Which of the crystals that contain beryllium has the wanted product of resistivity and mean free path

Which of 10 crystals that contain beryllium has a product of resistivity and mean free path of 4.6 ×10⁻¹⁶ Ω m², within 0.3 ×10⁻¹⁶ Ω m²? The product of resistivity and mean free path is calculated for one candidate at a time with PBE in VASP 6.6.1.

The table below gives the volume per atom of each candidate, taken from earlier calculations.

| candidate | structure | volume per atom (Å³) |
|---|---|---|
| Be2AlNi3 | P-3m1 | 10.1 |
| ZrBe5 | R32 | 11.7 |
| BePd | CsCl type | 11.3 |
| Ti3Be | Immm | 15.1 |
| BeCo | CsCl type | 8.7 |
| ZrBe | C2/m | 16.3 |
| TiBe | Imma | 12.7 |
| BeAl2Ni3 | P-3m1 | 11.2 |
| BeNi | CsCl type | 8.9 |
| TiBe3 | Immm | 10.6 |

In crystals that contain beryllium, volume per atom and product of resistivity and mean free path mostly rise together, according to earlier results. So a larger volume per atom points to a larger product of resistivity and mean free path. This guides the choice.

BePd goes first and gives 7.9 ×10⁻¹⁶ Ω m². The value is too high. So the next pick is BeNi, whose volume per atom is smaller, at 8.9 Å³. It gives 6.8 ×10⁻¹⁶ Ω m². That is too high. The next candidate has a smaller volume per atom. It is BeCo, at 8.7 Å³, and it gives 4.8 ×10⁻¹⁶ Ω m². This crystal is the one sought. No further candidates need checking.